Which share of Ti replaced by Hf brings the lattice parameter a of La2Ti2O7 (Fd-3m) to 10.8298 Å within 0.0200 Å? Runs with PW91 in SIESTA 5.4.2 answer this. The available settings are 0, 25, 50, 75 and 100 %. No other settings can be run.

The first run, at 25 %, gives 10.5847 Å. The value is too low, but the direction is not yet known. A second run at 75 % gives 10.7524 Å.

A linear estimate from the last two runs points to about 98 %. We run the nearest setting, 100 %, and get 10.8350 Å. This lies within the tolerance of the target. The search took three runs.